To find which of 12 crystals that contain phosphorus reaches a maximum zone-centre phonon frequency without LO shift of 1140.52 cm⁻¹ within 40.00 cm⁻¹, calculations with WC in SIESTA 5.4.2 are made candidate by candidate. For each candidate, earlier calculations give the mean nearest-neighbour distance shown in the table.

| candidate | structure | mean nearest-neighbour distance (Å) |
|---|---|---|
| InBP2 | R3m | 2.136 |
| SrCaPCl | P4/mmm | 2.858 |
| CaCdPF | P4/nmm | 2.516 |
| In3SbP2 | I-4m2 | 2.624 |
| Na2PO8F | P3 | 1.606 |
| GaSb2AsP2 | P3m1 | 2.534 |
| SrCaPBr | P4/mmm | 2.933 |
| Na2PIO8 | P3 | 1.781 |
| CaGaCuP2 | I-4m2 | 2.575 |
| Li2P2C | I4/mmm | 2.043 |
| Na6BiP | P-6m2 | 2.965 |
| In2AsP | R3m | 2.588 |

Among crystals that contain phosphorus, a larger mean nearest-neighbour distance has mostly gone with a lower maximum zone-centre phonon frequency without LO shift in earlier results, and this guides the search.

The search starts with Na2PIO8, which gives 1000.48 cm⁻¹. The value falls short, so the choice falls on a smaller mean nearest-neighbour distance: Na2PO8F (1.606 Å) yields 1141.71 cm⁻¹. The crystal thus meets the target within the tolerance, and the search ended.